Our aim was to locate the share of S replaced by Se at which CdS (rock salt) has a longitudinal speed of sound of 3.98 km/s, allowing a deviation of 0.03 km/s, and we did this through a series of PBE calculations in VASP. The calculations could only be carried out at 0, 25, 50, 75 and 100 %, so the answer has to be read from these settings.

We began at 0 % and obtained 4.49 km/s. Since the first result was too high and had come from a setting at the edge of the range, every remaining candidate lay on a single side of it. The search moved to 25 %, and this run gave 4.33 km/s. A straight line through the last two runs reaches the target at about 80 %. The nearest available setting is 75 %, and the run there gave 3.98 km/s. Since this is within the tolerance, the search was complete.

The runs discussed in this report are summarised below, arranged in the order in which they were performed.

```
share replaced (%)	longitudinal speed of sound (km/s)
0	4.49
25	4.33
75	3.98
```